Search among crystals that contain titanium for a wanted elastic constant C11

Aim: among 10 crystals that contain titanium, find one with an elastic constant C11 of 303.72 GPa, within 9.00 GPa. Candidates are calculated one by one with PET-OMat-S in UPET 0.3.1. Known formation energy per candidate, taken from previous calculations:

```
candidate,structure,formation energy (eV/atom)
TiNb2N3,I4/mmm,-1.21
TiMoCN,R3m,-0.76
TiTaW2,P4/mmm,0.00
Ti2TaNbRu4,P4/mmm,-0.49
Ti2AlMoC2,P6_3mc,-0.67
Ti5Al4Cu,P4/mmm,-0.35
TiTa4NbC6,P3m1,-0.68
TiWC2,P3m1,0.04
TiTaRu2,Heusler,-0.54
TiNbC,P3m1,-0.57
```

Guide for the search: in crystals that contain titanium, earlier results pair a higher formation energy mostly with a lower elastic constant C11. Run 1: TiNbC. Result 337.33 GPa. Since the value is above the target, TiTaRu2 follows, with its higher formation energy of −0.54 eV/atom. It gives 308.71 GPa. The target was 303.72 GPa, and this crystal meets it. Search stopped after two runs.